### Control of minimum direct gap in WMoTe2SeS (P3m1) by biaxial strain in the (0001) plane

Using HSE06 in PySCF 2.15.1, runs at several settings of the biaxial strain in the (0001) plane are made until the minimum direct gap of WMoTe2SeS (P3m1) lies within 0.008 eV of 1.181 eV. The crystal structures were relaxed beforehand with rev-vdW-DF2. The available settings are limited to 0, +0.5, +1 and +1.5 %.

We start at 0 %, which gives 1.234 eV.

Settings on only one side remain after the first run, at an extreme setting, returned a value that is too high. Running +0.5 % next gives 1.181 eV.

The target value 1.181 eV is reached within the tolerance, which ends the search.